The search here runs through 8 crystals that contain thallium, looking for a minimum direct gap of 2.30 eV within 0.07 eV. Each candidate is calculated in turn with SCAN, using VASP. As a starting point, here is the volume per atom of each candidate from earlier calculations.

```
candidate,structure,volume per atom (Å³)
TlCl,Cmcm,30.34
Tl3AsSe3,R3m,29.86
TlReS4,I4_1/amd,29.78
TlCl,rock salt,32.66
TlBr,CsCl type,31.48
TlCl,CsCl type,27.88
LiTlO2,I4_1/amd,11.84
AlTlAsP,R3m,24.75
```

Guided by earlier results for crystals that contain thallium, the search relies on the finding that those with a larger volume per atom mostly show a larger minimum direct gap.

Starting with TlReS4, the calculation gives 1.20 eV. Below the target, then. Next in line is TlCl (rock salt), chosen for its larger volume per atom of 32.66 Å³, and it gives 2.62 eV. Joining the last two results with a straight line points to a volume per atom of roughly 32.01 Å³. That makes TlBr, with 31.48 Å³, the next choice. It returns 2.25 eV. That matches the target of 2.30 eV, so this crystal is the one sought.